# Searching crystals with the Heusler structure that contain copper for one with a wanted linear thermal expansion coefficient at 300 K

The question was which of 11 crystals with the Heusler structure that contain copper comes to a linear thermal expansion coefficient at 300 K of 15.6 ×10⁻⁶/K, within 0.2 ×10⁻⁶/K. I calculated the linear thermal expansion coefficient at 300 K one candidate at a time with PBEsol in VASP 6.6.1.

For each candidate, the shear modulus is known from earlier calculations. Here they are:

| candidate | shear modulus (GPa) |
|---|---|
| YInCu2 | 43 |
| ScGaCu2 | 43 |
| TiGaCu2 | 51 |
| Al2CoCu | 71 |
| HfAlCu2 | 55 |
| YCu2Sn | 39 |
| ZrAlCu2 | 52 |
| TiAlCu2 | 64 |
| HfInCu2 | 56 |
| LuInCu2 | 46 |
| HfZnCu2 | 47 |

For crystals with the Heusler structure that contain copper, earlier results show the shear modulus and linear thermal expansion coefficient at 300 K mostly move in opposite directions: where the shear modulus is higher, the linear thermal expansion coefficient at 300 K is mostly smaller. That guided the choice.

1. The first candidate was TiGaCu2, with a linear thermal expansion coefficient at 300 K of 13.0 ×10⁻⁶/K.
2. That is too low, so next I took a crystal with a lower shear modulus: YCu2Sn, whose shear modulus is 39 GPa. It gave 17.0 ×10⁻⁶/K.
3. Since the result was above the target, I moved to LuInCu2, with a higher shear modulus of 46 GPa, and got 15.5 ×10⁻⁶/K.

That matches 15.6 ×10⁻⁶/K, so this crystal is the one the search was after.